Problem: at which pressure does the minimum direct gap of HfTiO4 (I-4m2) reach 2.54 eV, to within 0.01 eV? We answer this with LDA calculations in VASP. Keep in mind that calculations are available only at 0, 5, 10 and 20 GPa, so the answer has to be one of these settings.

A first run at 0 GPa gives 2.50 eV. A value that is too low at an extreme setting leaves only one direction open. Accordingly, 10 GPa was examined next, and it gave 2.57 eV. Drawing a straight line through the last two results, we expect the target at about 5.7 GPa. The nearest setting we can use is 5 GPa, and it gives 2.54 eV. This meets the target of 2.54 eV within the tolerance, so no further runs are needed.